Which of 14 crystals with the rock-salt structure has a maximum zone-centre phonon frequency without LO shift of 262 cm⁻¹, within 10 cm⁻¹? We calculate the maximum zone-centre phonon frequency without LO shift one candidate at a time with PBEsol in VASP.

The candidates and their bulk moduli, known from earlier calculations, appear in the table.

```
candidate	bulk modulus (GPa)
AlSb	69
LaP	78
RbF	30
LaS	90
FeO	211
EuTe	40
LuTe	75
HfC	256
BaTe	32
NaH	24
SrSe	45
MgO	161
ScAs	93
YSb	65
```

The search relies on earlier results for crystals with the rock-salt structure, in which a higher bulk modulus mostly comes with a higher maximum zone-centre phonon frequency without LO shift. First we calculate FeO and obtain 273 cm⁻¹. The result is too high, so we move to a crystal with a lower bulk modulus: MgO, with 161 GPa. It gives 393 cm⁻¹. MgO does not follow the rule of thumb: its result moves away from the target. Other factors besides bulk modulus play a part, and we keep searching. We are above the target and move to a lower bulk modulus: LaS, at 90 GPa, yields 268 cm⁻¹. With this result the crystal matches 262 cm⁻¹, and the search stops after three runs.